### Locating a specified Young's modulus among crystals of three elements

Target: a Young's modulus of 439.1 GPa, within 20.0 GPa, among 13 crystals of three elements. Each candidate is calculated with r2SCAN in the unnamed code, one after the other.

The following table lists the mean nearest-neighbour distance for each candidate, taken from earlier calculations.

| candidate | structure | mean nearest-neighbour distance (Å) |
|---|---|---|
| K2ICl | P4/mmm | 3.3823 |
| AgRhRu2 | P3m1 | 2.6382 |
| LiAlO2 | P4_12_12 | 1.8010 |
| MgCdS2 | P-4m2 | 2.4761 |
| AgPtW2 | Pmm2 | 2.7346 |
| CsPbBr3 | cubic perovskite | 3.2141 |
| YPdBi | half-Heusler | 2.8955 |
| NbPbS2 | P6_3/mmc | 2.5951 |
| Hf2TiC3 | P-3m1 | 2.2605 |
| GeSnO4 | P-42_1m | 1.9194 |
| TaW2C3 | P-6m2 | 2.2022 |
| Ta2AsP | P-6m2 | 2.5531 |
| TaNb2Ru3 | P4/mmm | 2.7092 |

In crystals of three elements, the Young's modulus is mostly lower when the mean nearest-neighbour distance is larger, as earlier results show. The search uses this trend to pick candidates. First calculated is CsPbBr3. Its Young's modulus comes out as 24.1 GPa. The result lies below the target. Next is TaW2C3, whose mean nearest-neighbour distance of 2.2022 Å is smaller, and the calculation gives 589.0 GPa. The linear estimate from the last two results is a mean nearest-neighbour distance of about 2.4707 Å. The closest remaining candidate is MgCdS2, with 2.4761 Å. It gives 51.4 GPa. The last two results define a straight line that meets the target at a mean nearest-neighbour distance of about 2.2786 Å. The nearest remaining candidate, Hf2TiC3 at 2.2605 Å, yields 452.2 GPa. The result is close enough to the target, and the search stops at this crystal.